# Selection by ionisation energy within films that contain indium

A search was undertaken among 12 films that contain indium for an ionisation energy of 5.46 eV, within 0.07 eV. Candidates are treated individually, with PBE+D3 in CP2K 2026.2. The structures used here were relaxed beforehand with PBEsol. For each candidate, the band gap has been determined in earlier calculations. These values are as follows.

```
candidate	crystal structure	film	band gap (eV)
GaInO3(0001)	R-3	9.4 Å	1.94
AlInCu2O4(11-20)	P-3m1	6.1 Å	0.41
In3Sb2As(10-10)	–	12 Å, As at the surface	0.56
Al2GaIn3N6(010)	Cm	10.0 Å	0.81
AlInAsP(11-20)	P3m1	4.1 Å	1.93
Ga3In2As5(100)	C2	18.5 Å	0.88
InAs(110)	zinc blende	10.8 Å	0.67
Ga2In3As2P3(11-20)	R3m	6.1 Å	0.50
GaInSb2(11-20)	P3m1	6.7 Å	0.50
AlInCdO4(11-20)	R3m	6.6 Å	1.36
AlIn2Sb3(100)	I-4m2	9.1 Å	0.73
In2O3(0001)	R-3c	9.7 Å	1.50
```

Among films that contain indium, earlier results indicate that a larger band gap mostly goes with a higher ionisation energy. The selection of candidates is guided accordingly.

1. The search started from AlIn2Sb3(100), for which the calculated ionisation energy is 4.60 eV.
2. The result lies below the target. Accordingly, In2O3(0001) was selected, whose band gap of 1.50 eV is larger. Its calculation yielded 6.61 eV.
3. From a linear estimate through the last two points, a band gap of about 1.06 eV is expected to meet the target. Ga3In2As5(100), with 0.88 eV, lies closest, and it gave 4.60 eV.
4. As the value is too low, the search moved to a larger band gap, taking AlInCdO4(11-20) (1.36 eV). The outcome was 6.16 eV.

The search has concluded without a match. On the basis of the results so far and the rule that guided the search, the wanted crystal should have a band gap between 0.88 eV and 1.36 eV, but none of the untried candidates falls in that interval. The closest result was that of AlInCdO4(11-20), at 6.16 eV.